I search 11 films with (010) faces for a surface energy of 1.32 J/m², within 0.07 J/m². Each candidate gets its own SevenNet-l3i5+D3(BJ) calculation in SevenNet.

Here is the mean nearest-neighbour distance for each candidate, as known from earlier calculations.

| candidate | crystal structure | film | mean nearest-neighbour distance (Å) |
|---|---|---|---|
| ZrSi3O8(010) | Cmmm | 9.5 Å | 1.78 |
| Mg4TeSe3(010) | Cm | 8.6 Å | 2.55 |
| YF3(010) | Pnma | 3.5 Å | 2.22 |
| Ti2GeSnO8(010) | Immm | 9.8 Å | 1.92 |
| ScAl3N4(010) | Cm | 4.8 Å | 1.86 |
| ZrHfO4(010) | P2_1/m | 3.6 Å | 2.01 |
| CdPdO3(010) | Cc | 7.1 Å | 2.00 |
| ZnCd3Te4(010) | Cm | 6.8 Å | 2.72 |
| ZnGeN2(010) | Pna2_1 | 12.8 Å | 1.88 |
| MgZnO2(010) | Cmmm | 7.8 Å | 1.92 |
| MgZn2O3(010) | Imm2 | 14.7 Å | 1.95 |

For films with (010) faces, earlier results show the surface energy mostly falling as the mean nearest-neighbour distance rises. I use this to pick the next candidate. I start with ZnCd3Te4(010), which gives 0.34 J/m². That is too low, so I take a crystal with a smaller mean nearest-neighbour distance next: YF3(010), whose mean nearest-neighbour distance is 2.22 Å. It gives 0.59 J/m². The value is too low. Next is MgZn2O3(010), with a smaller mean nearest-neighbour distance of 1.95 Å, and it gives 1.21 J/m². The result falls short, so a crystal with a smaller mean nearest-neighbour distance comes next. For Ti2GeSnO8(010) (1.92 Å) I get 1.28 J/m². This meets the target 1.32 J/m² within the tolerance, and the search ends with this crystal.